**Which biaxial strain in the (001) plane gives Nb2AlCu (Pmmm) the minimum optical phonon frequency we want**

What biaxial strain in the (001) plane puts the minimum optical phonon frequency of Nb2AlCu (Pmmm) at 119.39 cm⁻¹? Within 0.90 cm⁻¹ is good enough. We try settings one by one with r2SCAN in VASP. The choices are -1, 0, +1 and +2 %. Those are the only settings we can run.

Let's begin at 0 %. We get 114.49 cm⁻¹.
We're below the target. Which way to move? One run can't say. So we try +1 %, and get 108.74 cm⁻¹.
Put a straight line through those two points. The target sits at roughly -0.9 %. We run -1 %, the nearest setting, and get 119.65 cm⁻¹.
This one is within the tolerance. So we are finished. It took three runs.